The task is to locate the share of Cl replaced by Br for which the density of ZrCl4 (P2/c) equals 3.4 g/cm³, with a tolerance of 0.1 g/cm³. All runs use PBE+D3(BJ) in VASP 6.6.1. Runs can be carried out at 0, 37.5, 62.5, 87.5 and 100 %, and at no other settings.

A first calculation is made at 100 % and gives 4.2 g/cm³. Because the opening run at the extreme end of the range already produced a value above the target, the search could move in one direction only. At 87.5 % the result was 4.0 g/cm³. The direction of the last step was correct, but the target was not reached. Continuing to 62.5 % gives 3.7 g/cm³. The last two runs, joined by a straight line, point to roughly 37 %. Since 37.5 % is the nearest setting available, it is calculated next and gives 3.4 g/cm³. In total four runs were needed, as this result falls within the tolerance.

The runs described above are listed below in the order in which they were carried out.

```
share replaced (%)  density (g/cm³)
100                             4.2
87.5                            4.0
62.5                            3.7
37.5                            3.4
```